### Finding the biaxial strain in the (001) plane that gives YS (rock salt) its target volume per atom

The question for YS (rock salt) is at which biaxial strain in the (001) plane its volume per atom reaches 21.10 Å³, within 0.06 Å³. We are answering it with r2SCAN calculations in the unnamed code. For now, the set of settings we can run is limited to -1.6, -0.8, 0, +0.8 and +1.6 %.

The first run, at +1.6 %, gives 21.69 Å³. So far the result is too high. Since stretching a crystal usually gives it more volume, we moved to 0 % next, and that gave 21.09 Å³. That is within the tolerance, so the search ends here after two runs. If we interpolate between the runs, a value of exactly 21.10 Å³ corresponds to about +0.027 %.